The task was to find, among 12 crystals of three elements, one whose Debye temperature was 176.57 K within 20.00 K. Candidates were calculated one at a time with PET-OMat-S in UPET.

Values of volume per atom for all candidates were already available from earlier calculations:

```
candidate   structure  volume per atom (Å³)
La2BiSb          R-3m                 36.03
CdSnP2           P3m1                 26.59
Zr6TeSe5        P-62m                 20.67
K2PtCl6         Fm-3m                 27.87
GaInS3            R3c                 20.82
LuYZn17           R3m                 15.99
Ni3Ru2Si10       Immm                 14.06
CdAl2O4        spinel                 10.88
TaW2N3          P-6m2                 10.58
HfMoN              Pm                 13.65
Ti2PN            R-3m                 12.45
Zr4HfN5          R-3m                 12.04
```

In earlier results for crystals of three elements, the Debye temperature was mostly lower when the volume per atom was larger. The candidates were chosen with this in mind. The first candidate was Ni3Ru2Si10, with a Debye temperature of 387.81 K. To bring the value down, we picked CdSnP2, with a larger volume per atom of 26.59 Å³, and obtained 243.78 K. Too high: the next choice was K2PtCl6, whose volume per atom was larger at 27.87 Å³. The result was 167.73 K. With this result the crystal was identified, and the search was complete.